Crystals that contain zinc and their minimum direct gaps: finding a match

Let's find which of 15 crystals that contain zinc reaches a minimum direct gap of 2.652 eV, within 0.100 eV. The minimum direct gap of each candidate comes from PBEsol+D3(BJ) in GPAW, one at a time. Before these calculations, the crystal structures had already been relaxed with r2SCAN.

What we already know for every candidate is the mean atomic mass, listed here.

| candidate | structure | mean atomic mass (u) |
|---|---|---|
| ZnCd3Se4 | Pm | 89.8 |
| ZnSiO3 | R-3c | 28.3 |
| ZnPb3SeS3 | Pm | 107.8 |
| NaZnP | P4/nmm | 39.8 |
| ZnBeO2 | I-42d | 26.6 |
| Mg3Zn2CdO6 | P3m1 | 34.3 |
| ZnCdSiGeO6 | R3 | 37.4 |
| SrZn2As2 | P-3m1 | 73.6 |
| MgZnO2 | Pna2_1 | 30.4 |
| ZnSi2SnO6 | C2/c | 33.6 |
| ZnSn2PbO6 | R3 | 60.6 |
| ZnSn2O3 | C2/m | 58.5 |
| MgZnO2 | R-3m | 30.4 |
| Zn2CdS3 | Cmc2_1 | 56.6 |
| ZnGa4CdSe8 | C2 | 77.7 |

Among crystals that contain zinc, a higher mean atomic mass has mostly gone with a smaller minimum direct gap in earlier results, so we can use the mean atomic mass as a guide.

First we calculate ZnSn2PbO6. The result is 1.812 eV. The result is below the target, so we pick a crystal with a lower mean atomic mass, namely ZnCdSiGeO6 at 37.4 u, and get 2.655 eV. That meets the target of 2.652 eV within the tolerance, so this crystal is the answer. The search took two runs.